### A crystal with a set shear modulus, sought among crystals that contain germanium

The task is to find, among 11 crystals that contain germanium, a crystal whose shear modulus is 36.6 GPa, with a tolerance of 3.0 GPa. Each candidate is calculated in turn using PET-MAD-S 1.6 in UPET.

Each candidate's volume per atom, known from earlier work of this kind, is given in the table that follows.

```json
[
  {"candidate": "GeSn4C (Imm2)", "volume per atom (Å³)": 25.86},
  {"candidate": "Si2Ge3Sn (Cm)", "volume per atom (Å³)": 23.71},
  {"candidate": "Ge2SnTe2S (Cm)", "volume per atom (Å³)": 27.59},
  {"candidate": "Ge7SnPb4 (Cm)", "volume per atom (Å³)": 29.98},
  {"candidate": "VMoGe4 (P2_1/m)", "volume per atom (Å³)": 15.32},
  {"candidate": "Si12Ge3Sn (R3m)", "volume per atom (Å³)": 21.44},
  {"candidate": "Nb2Ge2BiSb (P4mm)", "volume per atom (Å³)": 19.78},
  {"candidate": "GeBi2Te2Se2 (R3m)", "volume per atom (Å³)": 28.90},
  {"candidate": "GeSeS (C2)", "volume per atom (Å³)": 26.16},
  {"candidate": "CdGeN2 (R3m)", "volume per atom (Å³)": 13.57},
  {"candidate": "TiPtGe2 (Pmn2_1)", "volume per atom (Å³)": 16.72}
]
```

Earlier results for crystals that contain germanium show that those with a larger volume per atom mostly have a lower shear modulus. This guides the choice of the next candidate.

1. Starting with GeSn4C, we obtain a shear modulus of 23.9 GPa.
2. Since the value falls short of the target, the next candidate should have a smaller volume per atom. This is Si2Ge3Sn, at 23.71 Å³, which yields 37.5 GPa.

This crystal is therefore the one we were looking for, and no further candidates need checking.